Among 11 crystals of space group I4mm, we search for one with a minimum direct gap of 2.5 eV within 0.1 eV. Candidates are computed one by one using r2SCAN in GPAW 26.7.0. All structures had previously been relaxed at the PBEsol level. Each candidate's mean atomic mass, available beforehand, is tabulated below.

| candidate | mean atomic mass (u) |
|---|---|
| TaNbO5 | 50.55 |
| ZrTiPb2O6 | 64.95 |
| YScInN3 | 48.45 |
| ScBiSeO2 | 72.98 |
| TaSbO5 | 54.67 |
| TiWO5 | 44.53 |
| ScBiTeO2 | 82.71 |
| SrLaGaO4 | 51.46 |
| YScAlN3 | 33.81 |
| HfWO5 | 63.19 |
| YScGaN3 | 40.93 |

Guided by earlier results for crystals of space group I4mm, in which a higher mean atomic mass mostly accompanies a larger minimum direct gap, the search picks candidates accordingly.

For YScAlN3, the first candidate, the calculated minimum direct gap is 0.9 eV.

A higher mean atomic mass is needed, and TaSbO5 (54.67 u) is calculated next, returning 2.6 eV.

Since this agrees with the target of 2.5 eV, the search ends with this crystal.